## Controlling the minimum direct gap of MgTe2 (Pa-3) through the biaxial strain in the (111) plane

We searched for the biaxial strain in the (111) plane that brought the minimum direct gap of MgTe2 (Pa-3) to 1.02 eV, within 0.01 eV, using PBEsol calculations performed with GPAW 26.7.0. The grid of settings comprised -1.5, 0, +1.5 and +3 % only.

The first run, at +1.5 %, gave 1.06 eV. As the first result lay above the target and its dependence on the setting was not yet known, the next run was made at +3 %. This gave 1.12 eV. According to a linear estimate based on the last two runs, the target lay at about +0.5 %. The next run was therefore made at 0 %, giving 1.02 eV. This was within the tolerance, and the search ended.

Each calculation reported in this section appears in the table below, in the order in which it was run.

| strain (%) | minimum direct gap (eV) |
|---|---|
| 1.5 | 1.06 |
| 3 | 1.12 |
| 0 | 1.02 |